At which biaxial strain in the (0001) plane does the density of Fe5CuSe6 (R-3) come to 6.89 g/cm³, within 0.01 g/cm³? This is answered by MACE-MPA-0 calculations carried out in MACE. Runs are restricted to 0, +0.5, +1 and +1.5 %, and no other settings can be used.

The calculation at +1.5 % yields 6.83 g/cm³. It is known that stretching a crystal usually lowers its density. With the current value too low, +0.5 % was therefore chosen next, and 6.93 g/cm³ was obtained. The linear estimate based on the last two runs is +0.90 %. Taking the nearest available setting, +1 %, yields 6.89 g/cm³. The target of 6.89 g/cm³ is thus met within the tolerance, and the search is concluded after three runs.